For MoP (WC type), we vary the pressure and calculate the shear modulus with PET-OMAD-S in UPET until it meets 123.27 GPa, within 0.80 GPa. Only the settings 0, 2, 4, 6 and 8 GPa are available for runs.

A first run at 0 GPa returns 111.83 GPa. Because the first run already sits at an extreme setting and its value is too low, the search can only move in one direction. The next run takes 2 GPa and yields 115.59 GPa. A straight line through the last two runs reaches the target at about 6.1 GPa. The nearest available setting is 6 GPa, which gives 123.19 GPa. With the result inside the tolerance around the target of 123.27 GPa, the search finishes after three runs.